Which of these 13 single layers has an electron affinity of 5.16 eV, within 0.09 eV? The electron affinity is calculated for one candidate at a time with revPBE in GPAW 26.7.0. All structures had been relaxed with PBE before these calculations. From earlier calculations, we already know the band gap of every candidate. The table lists them.

```
candidate      band gap (eV)
CrCl3                    1.8
GeTe                     0.9
ZrPtS4                   0.8
Mg2GeSe6S                1.5
WMo2S6                   1.6
Sc2Bi2Te2SeS3            0.8
GeSnSe2S2                0.3
GeSe                     1.2
Re2WS6                   0.4
SnSe2                    0.8
GeO                      2.8
FeCl3                    0.6
GeS                      1.8
```

For single layers, the band gap and the electron affinity have mostly moved in opposite directions in earlier results. So we pick candidates with that in mind.

1. Candidate one is GeS, which gives 3.22 eV.
2. The last result sits below the target. Next comes FeCl3, with its smaller band gap of 0.6 eV, and it gives 6.60 eV.
3. Drawing a straight line through the last two results, the target should lie near a band gap of 1.1 eV. The closest remaining candidate is GeSe (1.2 eV), which gave 3.27 eV.
4. The linear estimate is a band gap of about 0.9 eV. GeTe, whose band gap is 0.9 eV, comes nearest and gives 3.28 eV.
5. The value falls short, so we pick ZrPtS4, with a smaller band gap of 0.8 eV. Its result is 5.15 eV.

ZrPtS4 meets the target with 5.15 eV, after five runs.